Search over biaxial strain in the (0001) plane for a target in-plane stress in Ga4Se3S (P3m1)

The biaxial strain in the (0001) plane is sought at which Ga4Se3S (P3m1) has an in-plane stress of -1.392 GPa (tolerance 0.200 GPa). Runs are done with PET-OMat-S+D3(BJ) in UPET 0.3.1. The available settings are limited to -2, -1, +1 and +2 %, and no runs are possible in between.

A first run at +2 % gives a value of 2.148 GPa. The result so far is too high, and more stretching needs more tensile stress. On that basis the search continues with -1 %, which returns -1.273 GPa. The search ends here, since the result is close enough to the target. Total: two runs.